# Finding the pressure that gives ZrCdBr2O2 (P4mm) a chosen lattice parameter a

The aim is to find the pressure at which ZrCdBr2O2 (P4mm) has a lattice parameter a of 3.6625 Å, within 0.0020 Å. The runs were made with PBE+D3(BJ) in the unnamed plane-wave code. Only the settings 0, 1, 2 and 4 GPa are available for runs.

At 0 GPa, the first run yields 3.6814 Å. Here the value is too high, and pressure usually shortens the lattice parameters. This points to 2 GPa as the next setting, which yields 3.6633 Å. This is within the tolerance of the target, so the search ends after two runs.